Here the task is to find, among 15 crystals that contain thallium, a crystal with a Debye temperature of 124.97 K, within 8.00 K. The Debye temperature is calculated in UPET 0.3.1 with PET-OMAD-S, candidate by candidate. Previous calculations provide the volume per atom for all candidates.

| candidate | structure | volume per atom (Å³) |
|---|---|---|
| LiTlSe2 | I-42d | 26.756 |
| Y3TlC | Pm-3m | 22.963 |
| Ga3InTl4Se8 | P-42m | 25.808 |
| LuTlTe2 | R-3m | 31.764 |
| AlTlPN | Pmc2_1 | 18.024 |
| Y3ZnTl2 | P-3m1 | 24.701 |
| Ca3TlCd2 | P-3m1 | 27.120 |
| TlBiTeSe | R3m | 31.050 |
| TlCu2Se2 | I4/mmm | 20.116 |
| Y3Zn2Tl | P-3m1 | 23.355 |
| GaTlAsP | R3m | 24.901 |
| TlCuSe2 | I-42d | 25.087 |
| TlI | rock salt | 40.573 |
| Y3MgTl2 | P-3m1 | 25.961 |
| TlBiTeSe | C2/m | 30.923 |

For crystals that contain thallium, previous results indicate that the Debye temperature is mostly lower where the volume per atom is larger. The search uses this to select candidates.

First, TlBiTeSe (R3m) is calculated. Its Debye temperature comes out as 154.31 K. Since the value is too high, LuTlTe2 is chosen next for its larger volume per atom of 31.764 Å³. It yields 150.07 K. This is too high, so a crystal with a larger volume per atom comes next: TlI, with a volume per atom of 40.573 Å³. It gives 92.26 K. Taken together, the results and the rule that guided the search place the wanted crystal at a volume per atom between 31.764 Å³ and 40.573 Å³. None of the candidates not yet computed falls in this interval, so the search ends without a match. The closest result is that of LuTlTe2, at 150.07 K.